To find which of 9 crystals that contain sulfur reaches a Debye temperature of 172.2 K within 10.0 K, the candidates are calculated one by one with MACE-MPA-0 in MACE. Already known for all candidates, the mean atomic mass is collected in the table below.

```
candidate   structure  mean atomic mass (u)
GdS         rock salt                 94.66
BaSnSO6         F-43m                 42.68
Cd2SeS         P4/mmm                 83.96
MgHg5Se3S3         Pm                113.36
Cd2Hg2SeS3        R3m                100.14
Ni4P3S5            R3                 40.67
ScInFeS4         Imma                 49.12
MgNb2S4          Pnnm                 48.34
Na4Mg2Se3S       Fmm2                 40.95
```

The choice of the next candidate draws on earlier results for crystals that contain sulfur: there, a higher mean atomic mass mostly accompanies a lower Debye temperature.

A first calculation for Cd2SeS yields 255.1 K. Too high a result points to a higher mean atomic mass, and GdS, at 94.66 u, is calculated next, yielding 300.5 K. Contrary to expectation, the value for GdS moves away from the target. Clearly mean atomic mass is not the only factor, and the search continues. Next comes MgHg5Se3S3, chosen for its higher mean atomic mass of 113.36 u because the last result was too high, and it yields 160.4 K. Since the value is too low, a crystal with a lower mean atomic mass is chosen next. This is Cd2Hg2SeS3, with 100.14 u, and it gives 171.2 K. The tolerance is satisfied, which identifies this crystal as the one the search was looking for.